## Search among crystals that contain selenium for a target effective hole mass

Sought: one of 9 crystals that contain selenium with an effective hole mass of 0.260 mₑ, within 0.030 mₑ. Candidates are calculated one at a time with PBE in GPAW. Structures were relaxed beforehand with PBE+D3(BJ). Earlier calculations give the minimum direct gap for each candidate, as follows.

```
candidate  structure  minimum direct gap (eV)
W2SeS3            Cm                      1.5
Sn3SeS5           R3                      1.3
WMoSe4         P-3m1                      1.3
WMoTeSe3      Pmc2_1                      1.0
W3MoSe4S4         Pm                      1.2
Hf3Se2S4          Cm                      0.7
ZnSnSe2          R3m                      0.5
GaIn3Se3S       P3m1                      0.4
MoSeS            R3m                      1.6
```

Earlier results for crystals that contain selenium show that a larger minimum direct gap mostly goes with a larger effective hole mass. This guides the choice of candidates.

1. The first candidate is WMoTeSe3, with an effective hole mass of 1.028 mₑ.
2. Too high. Next is a crystal with a smaller minimum direct gap: ZnSnSe2, at 0.5 eV. It gives 0.271 mₑ.

This is within the tolerance, and the search stops at this crystal after two runs.